The task is to pick out, from 12 crystals of space group Imm2 that contain nitrogen, one with a bulk modulus of 271.6 GPa within 7.0 GPa. The candidates are calculated singly with PET-OMAD-S in UPET.

We already have the volume per atom for all candidates from earlier work, as follows.

```
candidate   volume per atom (Å³)
Al2GaP2N                  16.712
Al2GaSb2N                 21.364
Al3PN2                    13.078
YScInN3                   12.691
In2B3N5                    8.894
TiRuMo2CN                 11.764
B5P3N2                     9.110
ZrTiNbN3                  10.564
Al2GaAs2N                 18.099
AlIn6BP6N2                20.145
VWN2                       9.266
Ti2MoCN2                   9.654
```

Previous calculations on crystals of space group Imm2 that contain nitrogen show a pattern: where the volume per atom is larger, the bulk modulus is mostly lower. This steers our choice.

1. First up is VWN2, with a bulk modulus of 346.1 GPa.
2. The value is too high, so we went for Al3PN2, which has a larger volume per atom of 13.078 Å³. It gives 142.4 GPa.
3. A straight line through the last two results puts the target at a volume per atom of about 10.660 Å³. Of the candidates left, ZrTiNbN3 comes closest, with 10.564 Å³, and it gives 262.3 GPa.
4. From the last two points, a straight line suggests a volume per atom of about 10.369 Å³. We picked Ti2MoCN2, the closest remaining candidate at 9.654 Å³, and got 269.2 GPa.

This is the one we were looking for, found after four runs.